To find which of 13 crystals of space group C2/m reaches a mean nearest-neighbour distance of 1.78 Å (within 0.05 Å), I ran PBE+D3(BJ) in VASP 6.6.1 on one candidate after another.

The mean atomic mass is already known for every candidate, as listed below.

| candidate | mean atomic mass (u) |
|---|---|
| TaSbF8 | 45.5 |
| LiBiBr4 | 89.3 |
| Mg6SbAsP2 | 40.4 |
| ZrHfTe2Se2 | 113.8 |
| Ti2SiTe6 | 98.8 |
| AlB3Sb4 | 68.3 |
| HgSiO3 | 55.3 |
| BiI3 | 147.4 |
| MgHgTe10 | 125.1 |
| Bi4Se3 | 153.3 |
| ZrHfSi2O8 | 37.8 |
| AlCuBr4 | 68.4 |
| PSeS | 47.3 |

In earlier results for crystals of space group C2/m, the ones with a higher mean atomic mass mostly had a larger mean nearest-neighbour distance, which is what I used here. The first run, on Mg6SbAsP2, gives 2.59 Å. With the value too high, the next candidate is ZrHfSi2O8, with a lower mean atomic mass (37.8 u). It yields 1.79 Å. This is the one, and the search ends here.